Among 10 crystals of space group I4/mmm that contain germanium, we want the one that reaches a density of 7.2 g/cm³, within 0.3 g/cm³. We compute the density with PET-OMat-S in UPET, one crystal after another. We start with what we have, the mean atomic mass of every candidate:

```
candidate    mean atomic mass (u)
NdCo2Ge2                     81.5
NdNi2Ge2                     81.4
GeO2                         34.9
HoRu2Ge2                    102.5
GdFe2Ge2                     82.8
HfCuGe                      104.9
GaPt12GeSn2                 170.0
CuGe2                        69.6
CaGe2                        61.8
Ge3Se2S                      68.0
```

Here the mean atomic mass helps us. For crystals of space group I4/mmm that contain germanium, earlier results show that a higher mean atomic mass mostly means a higher density, so we pick candidates accordingly.

First up is GeO2. It comes out at 2.7 g/cm³. Too low. We move to a higher mean atomic mass and take CuGe2, whose mean atomic mass is 69.6 u. It gives 6.8 g/cm³. The result is below the target, so we go for a higher mean atomic mass. With NdNi2Ge2, at 81.4 u, we get 8.0 g/cm³. The target is 7.2 g/cm³, and the results plus the guiding rule place the wanted mean atomic mass somewhere between 69.6 u and 81.4 u. When we check the candidates we have not run yet, none of them has a mean atomic mass in that band. The search therefore ends here, with CuGe2 closest at 6.8 g/cm³.